For ZnTe (zinc blende), which biaxial strain in the (111) plane gives a minimum direct gap of 1.002 eV? Within 0.010 eV is close enough. Calculations with WC in FLEUR MaX-R8.1 will tell. Structural relaxation was done first, with r2SCAN, not with the method used for the values here. Only a fixed set of settings is allowed: 0, +0.75, +1.5 and +2.25 %.

At +2.25 %, the starting point, the value is 0.834 eV. Starting at an extreme setting gave a value that was too low. Only one direction is now open. The next run uses +1.5 % and returns 0.912 eV.

Fit a straight line to the last two points. It meets the target at about +0.63 %. So the next run is at +0.75 %, the nearest setting, and gives 1.000 eV. The target is met, so the search finishes.

All of these runs are collected in the following table. They appear in the order they were carried out.

```
strain (%)  minimum direct gap (eV)
2.25                          0.834
1.5                           0.912
0.75                          1.000
```